We searched for the biaxial strain in the (0001) plane that brings the density of Ti5CN4 (R-3m) to 5.368 g/cm³ within 0.010 g/cm³, using PET-OMAD-S in UPET. We can run at -2, -1, 0, +1 and +2 % and at no other setting.

First result: 5.435 g/cm³, at 0 %. Because stretching a crystal usually lowers its density, a result that is too high points to +2 %. That run gives 5.304 g/cm³.

A linear estimate from the last two runs puts the target at about +1.0 %, so we run the closest setting, +1 %, and get 5.369 g/cm³. This lies close enough to the target of 5.368 g/cm³, and the search is complete after three runs.

All runs, in the order made:

\begin{tabular}{lr}
\hline
strain (\%) & density (g/cm³) \\
\hline
0 & 5.435 \\
2 & 5.304 \\
1 & 5.369 \\
\hline
\end{tabular}